## Matching a required volume per atom among crystals of space group P-3m1

Goal: a volume per atom of 18.3 Å³, within 0.6 Å³, among 12 crystals of space group P-3m1. Candidates are run singly with PBE in VASP. The candidates, with their known mean atomic mass:

| candidate | mean atomic mass (u) |
|---|---|
| BiTe | 168 |
| CdS2O2 | 42 |
| Si3B2 | 21 |
| Be2BiSb3 | 99 |
| Al3P2 | 29 |
| Sb3O2 | 79 |
| La2ZrO4 | 62 |
| Ce2HfO6 | 62 |
| LaAl3N2 | 41 |
| Nb2PdSe4 | 87 |
| SmTa3Cl2 | 127 |
| Sn3Se2S | 91 |

Earlier results for crystals of space group P-3m1 show that those with a higher mean atomic mass mostly have a larger volume per atom. This guides the choice of the next candidate.

Candidate one, SmTa3Cl2, yields 22.2 Å³. The value is too high. Be2BiSb3, whose mean atomic mass is lower at 99 u, gives 22.5 Å³. For Be2BiSb3, the result departs from the target despite its mean atomic mass. The search goes on. Sb3O2 follows, chosen for its lower mean atomic mass of 79 u. Result: 19.9 Å³. La2ZrO4 follows, chosen for its lower mean atomic mass of 62 u. Result: 18.2 Å³. This is close enough to 18.3 Å³. The crystal sought has been found after four runs.